The goal is the biaxial strain in the (001) plane that brings the volume per atom of Al3Ag (P4/mmm) to 16.03 Å³, within 0.03 Å³. We calculate with PBEsol in GPAW. A run is possible at -3, -2, -1 and 0 %, and at no setting in between or beyond.

At -2 %, the first calculation yields 15.83 Å³. The value so far is too low. Since stretching a crystal usually gives it more volume, the search moves to 0 %, which gives 16.26 Å³. Drawing a straight line through the last two results, we expect the target at about -1.1 %. The run at -1 %, the nearest option, yields 16.05 Å³. The target, 16.03 Å³, is reached within the tolerance, and the search stops.